**Finding a target band gap among crystals of two elements**

The goal is a band gap of 2.143 eV, with a tolerance of 0.080 eV. We go through 10 crystals of two elements one at a time and calculate the band gap with PBEsol+D3(BJ) in Quantum ESPRESSO. The crystal structures come from a prior relaxation with r2SCAN. The mean atomic mass of each candidate is already known and appears in the table below.

```
candidate,mean atomic mass (u)
SiC (P6_3mc),20.0
InN (wurtzite),64.4
GeO2 (rutile),34.9
GaN (P4_2/mnm),41.9
AlN (rock salt),20.5
SnS2 (Fd-3m),60.9
SrSe2 (I4/mmm),81.9
LaI (NiAs type),132.9
InAg (P4/mmm),111.3
Al2Cu (I4/mcm),39.2
```

Earlier results for crystals of two elements show that those with a higher mean atomic mass mostly have a smaller band gap. This guides the choice of the next candidate.

The first candidate is LaI, with a band gap of 0.000 eV. Too low, so we turn to SrSe2, whose mean atomic mass of 81.9 u is lower. It gives 0.601 eV. The result lies below the target. We move to a lower mean atomic mass and take Al2Cu (39.2 u), which yields 0.000 eV. For Al2Cu, the rule of thumb fails: the result moves away from the target. The mean atomic mass is therefore only a rough guide, and we keep searching. Since the value is too low, the next choice is SiC, with a lower mean atomic mass of 20.0 u. The calculation returns 2.114 eV. With this result, the crystal matches the target, and the search finishes.